# Finding a crystal with a given ionisation energy among films that contain aluminium

We searched 9 films that contain aluminium for one with an ionisation energy of 4.99 eV, within 0.10 eV. Each candidate was calculated in turn with rSCAN in GPAW 26.7.0. All structures were first relaxed with r2SCAN. For each candidate, the band gap is known from earlier calculations, as shown in the following table.

```
candidate       crystal structure                    film  band gap (eV)
Al3As2N(110)                    –  12 Å, N at the surface          0.219
Al3As2P(110)                    –  12 Å, P at the surface          1.360
GaAlN2(001)                     –  8 Å, Ga at the surface          1.280
GaAlP2(11-20)                P3m1                   3.8 Å          2.389
Al2PN(11-20)                 P3m1                   8.6 Å          1.526
AlAs(10-10)              wurtzite                   3.5 Å          2.877
InAlN2(001)                     –  8 Å, In at the surface          0.300
ScAlN2(001)                     –  8 Å, Sc at the surface          0.774
AlGa3As3P(010)                 Cm                   9.9 Å          1.140
```

We guided the choice by a trend seen in earlier results for films that contain aluminium. Those with a larger band gap mostly show a higher ionisation energy.

The first calculation, for AlGa3As3P(010), gives 5.45 eV. To lower the result, we chose InAlN2(001), whose band gap is smaller (0.300 eV). This gives 1.89 eV. The result falls short of the target. ScAlN2(001), with its larger band gap of 0.774 eV, gives 2.53 eV. The search ends here with no result. The band gap sought lies between 0.774 eV and 1.140 eV, as follows from the computed values and the search rule. None of the uncomputed candidates falls in this window. The closest result remains that of AlGa3As3P(010), at 5.45 eV, against a target of 4.99 eV.